## Search among crystals of space group Cm for a given formation energy

Which of 8 crystals of space group Cm has a formation energy of -1.670 eV/atom, within 0.080 eV/atom? The formation energy is calculated with PBEsol in SIESTA, one candidate at a time.

The table lists the known mean atomic mass of every candidate.

```
candidate   mean atomic mass (u)
Mg2ZnHgSe4                  78.8
Si2Ge4Sn3C                  71.5
MgSnO3                      38.2
Ge4SnSe5                    80.4
Ga3SbAsPN2                  58.1
AlGaIn2O6                   42.2
AlGaInSb3                   96.1
Ga5Sb4As                    91.1
```

The search is guided by a trend seen in earlier results for crystals of space group Cm: where the mean atomic mass is higher, the formation energy is mostly higher as well.

Starting with Si2Ge4Sn3C, the result is 0.284 eV/atom. Too high, so the search moves to a lower mean atomic mass. The choice is MgSnO3, with 38.2 u, which gives -2.147 eV/atom. By a linear estimate, the target lies at a mean atomic mass of about 44.7 u. The next candidate is AlGaIn2O6, nearest at 42.2 u, with a result of -2.013 eV/atom. The result is too low. A crystal with a higher mean atomic mass follows, Ga3SbAsPN2 at 58.1 u, and gives -0.078 eV/atom. After four runs, no crystal has been found. The results and the guiding rule place the mean atomic mass of the wanted crystal between 42.2 u and 58.1 u. None of the remaining candidates has a mean atomic mass in this interval. The nearest value, -2.013 eV/atom, belongs to AlGaIn2O6.